We calculate the volume per atom of HfVS4 (P-6m2) with PBE+D3(BJ) in VASP at several values of the biaxial strain in the (0001) plane until it equals 18.685 Å³ within 0.030 Å³. Runs can be made at -0.8, 0, +0.8 and +1.6 % only.

A first run at 0 % yields 18.929 Å³. So far the value is too high, and stretching a crystal usually gives it more volume. This points to -0.8 %, giving 18.693 Å³. This is within the tolerance of the target, so the search ends.